You vary the biaxial strain in the (001) plane for LiF (rock salt) until its minimum direct gap comes to 13.35 eV within 0.01 eV. The calculations run in ABINIT with G0W0@PBE. You start from structures that were already relaxed with PBE. You can run the calculation only at -0.5, 0, +0.5 and +1 %.

The search begins at 0 %, which gives 13.30 eV. This lies too low. To learn which way the value moves, a second run at -0.5 % follows, giving 13.35 eV. The value is within the tolerance, and the search ends after two runs.